## Screening crystals that contain sulfur for a chosen Debye temperature

I searched 11 crystals that contain sulfur for one with a Debye temperature of 156.2 K, allowing 7.0 K either way. The Debye temperature of each candidate came from a separate PBEsol calculation in VASP 6.6.1. The mean atomic mass of every candidate was known beforehand. Here it is:

```
candidate          mean atomic mass (u)
MgZnS2 (P3m1)                      38.5
La2S3 (P-3m1)                      74.8
Zr2CdHgS6 (R32)                    68.8
ScCdSbS (R3m)                      77.8
MgHgS2 (P3m1)                      72.3
Au6AsPS6 (R3)                     105.7
MgCdS2 (P3m1)                      50.2
Y3PbS4 (Pm-3m)                     75.3
ZnBeS2 (Pmc2_1)                    34.6
Cd2HgTe2S (P3m1)                  118.8
Li2CdSiS4 (I-42m)                  35.3
```

Earlier results for crystals that contain sulfur show that those with a higher mean atomic mass mostly have a lower Debye temperature. That gives a sensible way to choose which candidate to try.

Starting with ZnBeS2, the calculated Debye temperature is 474.4 K. This is more than the target, which points toward a higher mean atomic mass. Cd2HgTe2S, with 118.8 u, gives 158.5 K. This crystal is the answer, since its result is within the tolerance of the target.